### Biaxial strain in the (0001) plane as a control on the strain normal to the plane of ZrHfMo4N6 (P312)

The aim is to find the biaxial strain in the (0001) plane at which ZrHfMo4N6 (P312) attains a strain normal to the plane of −0.25 %, to within 0.05 %. Calculations with r2SCAN in the unnamed plane-wave code provide the answer. Runs are available at -1, -0.5, +0.5 and +1 % and at no other settings.

Starting at +1 %, we find −0.52 %. The value so far is too low. Since a crystal that is stretched in a plane usually gets thinner across it, the search moves to +0.5 %, which gives −0.26 %. The value now falls within the tolerance, which ends the search after two runs.